### Adjusting the biaxial strain in the (001) plane to reach a set mean nearest-neighbour distance in SiGeC14 (Imm2)

The aim was to find the biaxial strain in the (001) plane for which SiGeC14 (Imm2) has a mean nearest-neighbour distance of 1.589 Å, to a tolerance of 0.001 Å. Calculations were carried out with GFN1-xTB in tblite. Runs are available at -1.5, 0, +1.5 and +3 % and at no other settings.

The first run was performed at 0 % and gave 1.597 Å. The value obtained so far was too high. Since stretching a crystal usually moves its atoms apart, the next run used -1.5 %, which gave 1.589 Å. With this value inside the tolerance, the search was concluded.